## Finding a crystal with a target ionisation energy among films that contain tellurium

The question here is which of 11 films that contain tellurium has an ionisation energy of 5.057 eV, within 0.040 eV. The ionisation energy was calculated with PBEsol in GPAW, for one candidate at a time. The table below gives the band gap for each candidate, as obtained in earlier calculations.

| candidate | crystal structure | film | band gap (eV) |
|---|---|---|---|
| BaHfTe3(100) | Pnma | 16.1 Å | 0.704 |
| Hg2TeS(11-20) | P3m1 | 4.4 Å | 1.584 |
| GaCuTeSe(010) | Cc | 8.2 Å | 1.013 |
| TeO2(100) | P4_32_12 | 9.6 Å | 2.660 |
| GeTe(001) | rock salt | 6.4 Å | 0.404 |
| Pb5TeSe4(110) | C2/m | 8.2 Å | 0.910 |
| TaBiTe4(100) | Pmn2_1 | 7.8 Å | 0.487 |
| MgCdTe2(11-20) | P3m1 | 4.6 Å | 2.613 |
| ZrGeTe4(110) | Cmc2_1 | 11.5 Å | 0.480 |
| CdPbTeSe(11-20) | R3m | 4.3 Å | 1.457 |
| HgCdTe2(11-20) | P3m1 | 11.5 Å | 0.991 |

The choice is guided by earlier results for films that contain tellurium: those with a larger band gap mostly also have a higher ionisation energy.

1. The first candidate is Hg2TeS(11-20), whose ionisation energy comes out as 5.373 eV.
2. Too high a value calls for a smaller band gap. The next candidate is Pb5TeSe4(110), at 0.910 eV, and it gives 4.681 eV.
3. Fitting a straight line to the last two results gives a band gap of about 1.276 eV for the target. The next candidate is CdPbTeSe(11-20) (1.457 eV), the nearest one remaining, which gives 5.073 eV.

This crystal therefore meets the requirement, and no further candidates need to be calculated.